For Ti4Si7Ge (C2), I searched for the strain along [001] under uniaxial stress that brings the uniaxial stress to 8.70 GPa ± 1.00 GPa. All runs used PET-OMAD-S in UPET. My runs are restricted to a fixed set of settings, namely -3, -1.5, +1.5 and +3 %.

At -1.5 %, the first result was -5.57 GPa. The last value was too low. Because more stretching needs more tensile stress, I chose +1.5 % for the next run, and it gave 4.82 GPa. The linear estimate from the two latest runs is +2.6 %. Taking the nearest setting, +3 %, I obtained 8.91 GPa. The result lies within the tolerance of the target, so no further runs are needed.